Goal: a maximum atomic spin moment of 1.77 μB (tolerance 0.01 μB) for FeMoAs2 (Pmn2_1), by adjusting the biaxial strain in the (100) plane. Method: PBE in the unnamed plane-wave code. Calculations can be carried out at -4.5, -3, -1.5 and 0 % and at no other setting.

The first run, at 0 %, gave 1.93 μB.

Because the first result was too high at the extreme setting, only one side of the range is left to search. I took -3 % next and obtained 1.87 μB.

The value moved the right way, but not enough. The next run, at -4.5 %, gave 1.78 μB.

The result lies within the tolerance of the target, so no further runs are needed.